## Identifying a crystal with a given density among crystals with the cubic Laves structure

Sequential r2SCAN calculations in the unnamed plane-wave code are used to identify, among 10 crystals with the cubic Laves structure, a crystal with a density of 3.10 g/cm³ within 0.40 g/cm³.

Prior values of mean atomic mass for every candidate are given in the table below.

| candidate | mean atomic mass (u) |
|---|---|
| ScAl2 | 33.0 |
| BaAl2 | 63.8 |
| ScGa2 | 61.5 |
| Li2Mg | 12.7 |
| HfMo2 | 123.5 |
| ZrW2 | 153.0 |
| NaIn2 | 84.2 |
| LaPt2 | 176.4 |
| Cu2Sn | 81.9 |
| ErAl2 | 73.7 |

Candidates are ordered using a trend found earlier for crystals with the cubic Laves structure, in which a higher mean atomic mass mostly goes with a higher density.

Starting with ZrW2, the density is 13.72 g/cm³. This is above the target, so the next candidate has a lower mean atomic mass: ScAl2, with a mean atomic mass of 33.0 u. It gives 3.05 g/cm³. The crystal therefore matches the target of 3.10 g/cm³ within tolerance, after two runs.